The task is to find, among 13 crystals that contain aluminium, a crystal whose formation energy is -1.538 eV/atom to within 0.100 eV/atom. The formation energy is computed with LAK in VASP 6.6.1, one crystal after another.

As a guide we use the mean atomic mass, known for all candidates and listed below.

| candidate | structure | mean atomic mass (u) |
|---|---|---|
| TiAlAu | half-Heusler | 91 |
| YAlO3 | R-3c | 33 |
| Sc2AlInO6 | R3 | 33 |
| Al2NiRu | P4/mmm | 53 |
| ScAlN2 | Cm | 25 |
| Al4As3P | Cm | 45 |
| Al5Mo3 | P4/mmm | 53 |
| ScAl3N4 | P-43m | 23 |
| Ti4AlSiC2 | P-6m2 | 34 |
| ScZnAlSnN4 | Pm | 39 |
| Al2In2Sb3As | Amm2 | 90 |
| AlRu | CsCl type | 64 |
| Nb3Al | Pm-3n | 76 |

Previous results for crystals that contain aluminium indicate that the formation energy is mostly higher when the mean atomic mass is higher. That helps us choose among the candidates. The first calculation, for Al2NiRu, gives -0.735 eV/atom. The value exceeds the target. Next is Ti4AlSiC2, with a lower mean atomic mass, namely 34 u. The calculation gives -0.770 eV/atom. That is too high, so the next candidate has a lower mean atomic mass: ScAl3N4, with 23 u. It gives -1.543 eV/atom. So this is the crystal we were looking for.